**Finding the strain along [001] under uniaxial stress that gives Al2Ga4Sb2PN3 (Pm) a target mean nearest-neighbour distance**

For Al2Ga4Sb2PN3 (Pm), the mean nearest-neighbour distance should come to 2.091 Å, within 0.001 Å. Calculations with PBEsol in the unnamed code determine the strain along [001] under uniaxial stress needed. Calculations are available only at the following settings: 0, +0.8, +1.6 and +2.4 %.

The search begins at 0 %, with a result of 2.080 Å. So far the result is too low. It is known that stretching a crystal usually moves its atoms apart. The search therefore continues with +0.8 % and obtains 2.083 Å. Drawing a straight line through the last two results puts the target near +2.93 %. At the nearest setting, +2.4 %, the result is 2.091 Å. This lies within the tolerance of the target, so the search ends after three runs.